We calculate the minimum direct gap of 11 crystals that contain phosphorus one by one with LDA in ABINIT 10.8.3 until one reaches 1.499 eV within 0.100 eV. A relaxation with PBE provides the crystal structures for these calculations.

We already know the mean atomic mass of all candidates, as the following table shows.

| candidate | structure | mean atomic mass (u) |
|---|---|---|
| Li2TaPO6 | R-3 | 32.2 |
| Ca2SbPO6 | Fm-3m | 32.9 |
| Al5As2P3 | R3m | 37.8 |
| AlGa2AsP2 | P3m1 | 50.5 |
| AlBP2 | R3m | 24.9 |
| LiPN2 | I-42d | 16.5 |
| AlGaInP3 | Imm2 | 50.7 |
| Al5SbAs3P3 | Cm | 47.9 |
| Al5InAs3P3 | Cm | 47.3 |
| GaP | zinc blende | 50.3 |
| GaAlP2 | R3m | 39.7 |

The search relies on earlier results for crystals that contain phosphorus, in which a higher mean atomic mass mostly comes with a smaller minimum direct gap. We start with Ca2SbPO6, which gives 3.152 eV. The result is too high, so we move to a crystal with a higher mean atomic mass: Al5InAs3P3, with 47.3 u. It gives 1.269 eV. We are below the target and move to a lower mean atomic mass: GaAlP2, at 39.7 u, yields 1.548 eV. With this result the crystal matches 1.499 eV, and the search stops after three runs.